Question: at which biaxial strain in the (001) plane does the volume per atom of HfTiB2 (P2_1/m) reach 12.04 Å³, within 0.02 Å³? Answered with PBE calculations in GPAW. Only the settings -1, -0.5, 0, +0.5 and +1 % are open for runs.

The first run, at 0 %, gives 11.94 Å³. Current value: too low. It is known that stretching a crystal usually gives it more volume. This points to +1 % as the next setting, and it gives 12.12 Å³. A straight line through the last two runs reaches the target at about +0.56 %. Nearest available setting: +0.5 %, giving 12.03 Å³. This is within the tolerance, so the search ends.